## Which of the crystals that contain gallium has the wanted minimum direct gap

Using HSE06 in the unnamed plane-wave code, we calculate the minimum direct gap of 12 crystals that contain gallium one at a time until one lies within 0.10 eV of 0.87 eV. All structures had been relaxed beforehand with r2SCAN. The following table gives the known mean atomic mass for each candidate.

| candidate | mean atomic mass (u) |
|---|---|
| Y2Sc2Ga2InN7 (Imm2) | 44.3 |
| GaS (Pnnm) | 50.9 |
| GaAgO2 (P3m1) | 52.4 |
| Ga5SbAs3P (R3m) | 72.6 |
| ZnGa2SiN4 (I-42m) | 36.1 |
| AlGaSbP (P3m1) | 62.4 |
| Ga2O3 (P6_3/mmc) | 37.5 |
| Ga2S3 (Cc) | 47.1 |
| Ga4SbAsP2 (Amm2) | 67.2 |
| NaGa2CuTe4 (I-42m) | 92.0 |
| GaCuHg2Se4 (I-4) | 106.3 |
| GaInO3 (P6_3/mmc) | 46.5 |

Earlier results for crystals that contain gallium show that those with a higher mean atomic mass mostly have a smaller minimum direct gap. This guides the choice of the next candidate.

Starting with Ga2S3, we get 2.95 eV. We need a lower value and therefore a higher mean atomic mass. The next candidate, Ga5SbAs3P (72.6 u), yields 0.50 eV. The last two results, joined by a straight line, point to a mean atomic mass near 68.7 u. Running Ga4SbAsP2, whose mean atomic mass of 67.2 u is the nearest among those left, gives 0.90 eV. This crystal meets the target of 0.87 eV, and the search stops here.